## Selecting among crystals of three elements by Debye temperature

Here the aim is to find, among 12 crystals of three elements, one with a Debye temperature of 326 K, within 4 K. The calculations use EAM in LAMMPS 22 Jul 2025 and cover one candidate at a time. For each candidate, the volume per atom is already known from earlier calculations. The following table gives these values.

| candidate | structure | volume per atom (Å³) |
|---|---|---|
| Fe5Ni4Pt | Pmmm | 11.54 |
| Fe2Co5Ni3 | P3m1 | 11.12 |
| Fe2CoNi | Cmmm | 11.37 |
| FePd2Pt | Pmmm | 13.84 |
| Co5Ni2Cu | P3m1 | 11.18 |
| Fe4CoNi5 | P4/mmm | 11.25 |
| Co3Ni2Cu3 | P2/m | 11.31 |
| TiTaMo2 | Imm2 | 16.58 |
| AlWMo2 | Imm2 | 16.21 |
| Co3NiCu4 | Pm | 11.41 |
| Al2Cu4Pt | R3m | 13.44 |
| Ta3WMo2 | Amm2 | 16.72 |

For crystals of three elements, a larger volume per atom mostly goes with a lower Debye temperature. The search uses this as a guide.

The first calculation is for Fe2CoNi. Its Debye temperature is 350 K. Since this is too high, Al2Cu4Pt is chosen next. Its volume per atom, 13.44 Å³, is larger. It gives 264 K. A straight line through the last two results puts the target at a volume per atom of about 11.95 Å³. Of the candidates left, Fe5Ni4Pt comes nearest, at 11.54 Å³. It gives 324 K. So this crystal meets the target of 326 K. The search stops.